### Crystals of space group Pmmm: screening for a target net spin moment per atom

This entry records a search among 11 crystals of space group Pmmm for one with a net spin moment per atom of 1.60 μB, to within 0.05 μB. Candidates are calculated one after another using WC in GPAW. Prior to these calculations, all structures had been relaxed using PBEsol. For each candidate, the density of states near the Fermi level is available from earlier work and is summarised here.

| candidate | DOS within 0.2 eV of the Fermi level (states/eV per atom) |
|---|---|
| MnFeNiPt | 1.109 |
| Fe2CoPt | 1.103 |
| FeCoPt2 | 1.015 |
| AlCoNiIr | 1.239 |
| FeCoPd2 | 0.998 |
| Fe2CoPd | 1.020 |
| Mn2AlAu | 0.802 |
| Fe2NiPt | 0.626 |
| AlFeNiIr | 0.859 |
| AlCo2Ni | 1.218 |
| AlCo2Pt | 1.154 |

The choice is guided by a trend seen in earlier results for crystals of space group Pmmm: where the density of states near the Fermi level is higher, the net spin moment per atom is mostly smaller. First, MnFeNiPt was calculated, giving 1.34 μB. As the value is too low, the search moved to a lower density of states near the Fermi level, choosing FeCoPt2 (1.015 states/eV per atom). The calculation gave 1.37 μB. Too low. Following the rule of thumb, FeCoPd2 was chosen next for its lower density of states near the Fermi level of 0.998 states/eV per atom, and it gave 1.37 μB. The value lies below the target. The next calculation was for AlFeNiIr, which has a lower density of states near the Fermi level (0.859 states/eV per atom), and the result was 0.87 μB. Against expectation, AlFeNiIr gave a result further from the target. The density of states near the Fermi level does not account for everything, and the search goes on. As the value is too low, the search moved to a lower density of states near the Fermi level, choosing Fe2NiPt (0.626 states/eV per atom). The calculation gave 1.58 μB. The result matches the target of 1.60 μB, so this is the crystal that was looked for. The search took five runs.